For Zr3TiN4 (Pmmm), which biaxial strain in the (010) plane brings the in-plane stress to 4.4 GPa, within 0.9 GPa? We calculate it with PBE, using VASP. The available runs are at -1.6, -0.8, +0.8 and +1.6 % only.

Starting from +1.6 %, we obtain 8.1 GPa. The value so far is too high. Since more stretching needs more tensile stress, the next setting to try is +0.8 %, and it gives 4.3 GPa. The result matches 4.4 GPa within the tolerance, which ends the search after two runs. An interpolation between the runs puts the exact target, 4.4 GPa, near +0.821 %.